Which of 9 crystals that contain silicon has an effective electron mass of 0.356 mₑ, within 0.010 mₑ? Candidates are calculated one at a time, using EV93 in VASP. These calculations start from structures relaxed with HSE06.

Known values of the band gap, from earlier calculations, are as follows:

```
candidate,structure,band gap (eV)
SiO2,P6_3/mmc,5.43
SiSn3O8,P3m1,2.31
SiC,P3m1,1.93
Y2CdSiO6,R-3,4.04
Si3SnO8,P3m1,3.51
Lu2CdSiO6,R-3,3.61
In2CdSiO6,R-3,1.70
SnSiO4,P6_3mc,3.33
Ca2SiGeO6,Fm-3m,2.54
```

Among crystals that contain silicon, a larger band gap mostly goes with a larger effective electron mass. Earlier results show this. The choice of candidate follows it.

The search starts with Lu2CdSiO6. The result is 0.408 mₑ.

The result is too high. Next is SnSiO4, with a smaller band gap (3.33 eV). It gives 0.498 mₑ.

SnSiO4 breaks the rule of thumb. Its result lies further from the target. So the band gap is not all that counts. Since the result exceeds the target, we turn to a smaller band gap and take SiSn3O8, with 2.31 eV, which gives 0.391 mₑ.

By a linear estimate, the target lies near a band gap of 1.98 eV. The next candidate is SiC (1.93 eV), the closest left. It gives 0.359 mₑ.

This is the crystal that was looked for. The search took four runs.